### Screening gold-doped crystals by gap between filled and empty levels

Here the task is to find, among 13 gold-doped crystals, a crystal whose gap between filled and empty levels is 1.98 eV, with a tolerance of 0.10 eV. Each candidate is calculated separately with HSE06, running the unnamed code.

I start from the change in volume per atom of the candidates, which is known from earlier calculations:

| candidate | crystal structure | defect | change in volume (%) |
|---|---|---|---|
| TiO2 | I4_1/amd | Au-doped, cell of 30 atoms | 2.20 |
| CdSiP2 | I-42d | Au-doped, cell of 40 atoms | -0.86 |
| MgHgS2 | Cm | Au-doped, cell of 32 atoms | 0.10 |
| BeO | P4_2/mnm | Au-doped, cell of 64 atoms | 3.61 |
| Sn2PbTeSe2 | P2_1 | Au-doped, cell of 24 atoms | -0.86 |
| ZrO2 | P4_2/nmc | Au-doped, cell of 48 atoms | 2.12 |
| Sn2Pb4Te5Se | P3m1 | Au-doped, cell of 36 atoms | -0.87 |
| Ag2HgSiTe2Se2 | C2 | Au-doped, cell of 32 atoms | -0.97 |
| Ca2SnO4 | Pbam | Au-doped, cell of 28 atoms | 0.12 |
| Cs3K2AgSb2 | R-3m | Au-doped, cell of 32 atoms | -0.36 |
| Mg2CdSeS2 | Cmc2_1 | Au-doped, cell of 36 atoms | 0.06 |
| MnNiHO3 | Cmc2_1 | Au-doped, cell of 24 atoms | 2.82 |
| LiNbO3 | R3c | Au-doped, cell of 40 atoms | 3.23 |

Within gold-doped crystals, earlier results point to a trend: the change in volume per atom and the gap between filled and empty levels mostly increase together. I choose the next candidate with this in mind.

1. For Au-doped CdSiP2, the first candidate, I find 0.00 eV.
2. Too low, then. I move to Au-doped ZrO2, whose change in volume per atom is larger at 2.12 %, and get 1.92 eV.

The result lies within the tolerance of the target, which makes this the crystal I wanted.